**Which biaxial strain in the (100) plane gives Zn2SiGeN4 (P2_1) the band gap we want**

Using PBE in VASP, we look for the biaxial strain in the (100) plane at which Zn2SiGeN4 (P2_1) reaches a band gap of 1.862 eV, allowing 0.030 eV either way. The available settings are 0, +1.5, +3 and +4.5 %, and no others can be run.

At 0 %, the first calculation gives 2.536 eV. With the first run at one end of the range and its value too high, the remaining choices all lie on one side. Running +1.5 % gives 2.326 eV. From a straight line through the last two points, the target should be at roughly +4.8 %. At +4.5 %, the nearest setting, we get 1.850 eV. This falls inside the tolerance, so the search is finished.